### Finding a crystal of the right density among crystals of space group P6/mmm

Using PBE in VASP 6.6.1, we calculate the density of 15 crystals of space group P6/mmm one at a time until one reaches 10.43 g/cm³, within 0.30 g/cm³. What we know beforehand is the mean atomic mass of every candidate, listed here:

```json
[
  {"candidate": "ZrNb2C3", "mean atomic mass (u)": 52},
  {"candidate": "Si2Br", "mean atomic mass (u)": 45},
  {"candidate": "Li5Cl3", "mean atomic mass (u)": 18},
  {"candidate": "HfPt2", "mean atomic mass (u)": 190},
  {"candidate": "BiAs2", "mean atomic mass (u)": 120},
  {"candidate": "AgAs2", "mean atomic mass (u)": 86},
  {"candidate": "AlRh2", "mean atomic mass (u)": 78},
  {"candidate": "Be3GaSb3", "mean atomic mass (u)": 66},
  {"candidate": "Nb2Te", "mean atomic mass (u)": 104},
  {"candidate": "MgCdF4", "mean atomic mass (u)": 35},
  {"candidate": "Ca4YB4", "mean atomic mass (u)": 32},
  {"candidate": "La2Ir", "mean atomic mass (u)": 157},
  {"candidate": "WSi4B", "mean atomic mass (u)": 51},
  {"candidate": "LiY2Ge2", "mean atomic mass (u)": 66},
  {"candidate": "Ti4B", "mean atomic mass (u)": 40}
]
```

Among crystals of space group P6/mmm, a higher mean atomic mass has mostly gone together with a higher density in earlier results. This trend, which we apply only within crystals of space group P6/mmm, guides our choice.

The first candidate is BiAs2, whose density comes out at 8.23 g/cm³.

Since the result is below the target, we turn to a crystal with a higher mean atomic mass, namely La2Ir (157 u). It gives 10.56 g/cm³.

This is the crystal we were looking for, so the search ends here after two runs.